The task is to identify, from 9 crystals of the WC type, a crystal whose Fermi velocity equals 7.32 ×10⁵ m/s within 0.06 ×10⁵ m/s. I proceed candidate by candidate, calculating the Fermi velocity with LDA in Quantum ESPRESSO. Before these calculations, I relaxed the structures with a different method, PBEsol.

To guide the search, I use the mean atomic mass, which is known for all candidates and given below.

```
candidate  mean atomic mass (u)
FePt                        125
CoPt                        127
CoCu                         61
TiCo                         53
CuIr                        128
NiPt                        127
TiCu                         56
CuPt                        129
MnCo                         57
```

Among crystals of the WC type, a higher mean atomic mass has mostly gone together with a higher Fermi velocity in earlier results, and I let this guide my choice.

For TiCo, the first candidate, I obtain 2.26 ×10⁵ m/s. Too low. The next choice is therefore CuPt, with a higher mean atomic mass of 129 u. Its result is 7.30 ×10⁵ m/s. With this, I have found the crystal sought. The search took two runs.